Biaxial strain in the (10-10) plane required for a given strain normal to the plane of Ba2Cu2AsP (P-6m2)

Target: strain normal to the plane of Ba2Cu2AsP (P-6m2) equal to -0.83 % ± 0.20 %, varying the biaxial strain in the (10-10) plane. Method: r2SCAN, run in VASP. Only the settings -3, -1.5, +1.5 and +3 % can be computed.

The first run, at -1.5 %, gives 0.91 %. The setting +3 % is chosen next, since the value so far is too high and a crystal that is stretched in a plane usually gets thinner across it. The calculation at +3 % gives -1.68 %.

The linear estimate based on the last two runs is +1.5 %. At +1.5 %, the nearest setting available, the result is -0.86 %. With this result the target of -0.83 % is reached within the tolerance, and the search stops.